# Screening crystals of three elements by formation energy

I searched 12 crystals of three elements for a formation energy of -1.1585 eV/atom, allowing 0.1000 eV/atom either way, calculating one candidate at a time with PBEsol in Quantum ESPRESSO 7.5.

I already had the mean atomic mass of each candidate. The list follows.

```
candidate  structure  mean atomic mass (u)
GaAuSe2         P3m1                106.16
Ca2SiO4        P-3m1                 24.61
YAlSe3          Imma                 70.56
LiInSe        P4/mmm                 66.91
CoNiSi4         R-3m                 38.33
TiSi3O8         P3m1                 21.68
In5SbAs4         R3m                 99.55
LiIn3O2         R-3m                 63.90
Hf2CN           R-3m                 95.75
Ca3SnS         Pm-3m                 54.20
ZrCdF6          R-3m                 39.70
Be2Cd3Te5        R3m                 99.33
```

Among crystals of three elements, the earlier calculations mostly pair a higher mean atomic mass with a higher formation energy. I applied this rule only to crystals of three elements when choosing the next candidate. The first candidate was In5SbAs4. Its formation energy came out as -0.1572 eV/atom. The value lies above the target, so I went on to YAlSe3, whose mean atomic mass is lower (70.56 u). It gave -1.2043 eV/atom. The value is close enough to -1.1585 eV/atom, so this crystal is the one I wanted, found after two runs.